On the biaxial strain in the (0001) plane required for a prescribed density of LaCoO3 (R-3c)

We determine the biaxial strain in the (0001) plane at which the density of LaCoO3 (R-3c) reaches 7.15 g/cm³ to within 0.01 g/cm³, using PET-OMat-S calculations performed with UPET. In the present work, only the settings -1, -0.5, 0, +0.5 and +1 % were accessible to calculation.

We begin at +0.5 %, which gives 7.03 g/cm³.

The value obtained so far is too low. Since stretching a crystal usually lowers its density, the next run used -0.5 %, which gave 7.15 g/cm³. With this result inside the tolerance, the search is complete after two runs in total.